**Finding the pressure that gives Cl (Cmce) the wanted band gap**

The question here is at which pressure the band gap of Cl (Cmce) reaches 2.85 eV, within 0.01 eV. I answer it with calculations using r2SCAN in GPAW. The crystal structures had been relaxed with HSE06+D3 before these calculations. The setup allows runs at 0, 1.5, 3 and 6 GPa, with no settings in between or beyond these.

First run: at 0 GPa, the value is 3.06 eV. The starting point was the extreme setting, and the value it produced was too high. Because no setting lies further out, the remaining candidates are all on one side. Running 3 GPa gives 2.93 eV.

Linearly, the last two runs point to about 4.8 GPa. The run at 6 GPa, as close as the settings allow, gives 2.84 eV. The result is within the tolerance, so no further runs are needed. The search took three runs in total.

For reference, here are all of these runs in the order they were carried out.

| pressure (GPa) | band gap (eV) |
|---|---|
| 0 | 3.06 |
| 3 | 2.93 |
| 6 | 2.84 |